Finding a wanted effective electron mass among crystals of space group I-4

I used LDA in SIESTA to find which of 8 crystals of space group I-4 reaches an effective electron mass of 0.40 mₑ. The tolerance was 0.02 mₑ, and each run covered one candidate. I took structures that had already been relaxed with PBE. The band gap of every candidate is already known from earlier calculations. I have listed them below.

\begin{tabular}{lr}
\hline
candidate & band gap (eV) \\
\hline
Mg4NbInO8 & 2.523 \\
Mg4ScNbO8 & 3.377 \\
YMg4NbO8 & 2.980 \\
ZrHfSiGeO8 & 3.864 \\
HfSi5N8 & 3.206 \\
ZrHfGe2O8 & 3.700 \\
SrCaTiSnO6 & 2.741 \\
ZrSi5N8 & 3.117 \\
\hline
\end{tabular}

For crystals of space group I-4, earlier results link the two properties. Those with a larger band gap mostly have a larger effective electron mass. I picked candidates on that basis.

1. The search began with Mg4ScNbO8. That gives 0.55 mₑ.
2. The value is too high. Next came HfSi5N8, with a smaller band gap of 3.206 eV. That gives 0.78 mₑ.
3. The rule of thumb doesn't hold for HfSi5N8. Its result moved away from the target, so band gap is not the whole story. Since the value is too high, a candidate with a smaller band gap follows, namely SrCaTiSnO6 with 2.741 eV. The calculation gives 0.64 mₑ.
4. The result is above the target. I moved to a crystal with a smaller band gap, Mg4NbInO8 with 2.523 eV. It comes out at 0.40 mₑ.

That settles it, after four runs in total.